Among 11 crystals of two elements, we look for one whose minimum direct gap equals 5.9 eV within 0.2 eV. VASP 6.6.1 calculates the minimum direct gap at the optPBE-vdW level for one candidate at a time.

We already know the mean nearest-neighbour distance of each candidate from earlier calculations, listed here.

```
candidate    structure  mean nearest-neighbour distance (Å)
SnI3               R-3                                 2.74
BP         zinc blende                                 1.98
CaO          rock salt                                 2.42
C11F7             C2/m                                 1.35
PdSe2           P2_1/c                                 2.46
ZnS           wurtzite                                 2.37
HfO2            Pca2_1                                 2.07
HgS             P3_221                                 2.42
CO               P2_13                                 1.14
BN            wurtzite                                 1.57
BaO2            I4/mmm                                 1.92
```

The choice draws on earlier results for crystals of two elements: where the mean nearest-neighbour distance is larger, the minimum direct gap is mostly smaller. Starting with HgS, we obtain 1.4 eV. To raise the value, we pick a crystal with a smaller mean nearest-neighbour distance, C11F7 at 1.35 Å. It gives 2.2 eV. Too low. The next choice is CO, with a smaller mean nearest-neighbour distance of 1.14 Å, and it returns 5.9 eV. CO lands at 5.9 eV, within tolerance, and ends the search after three runs.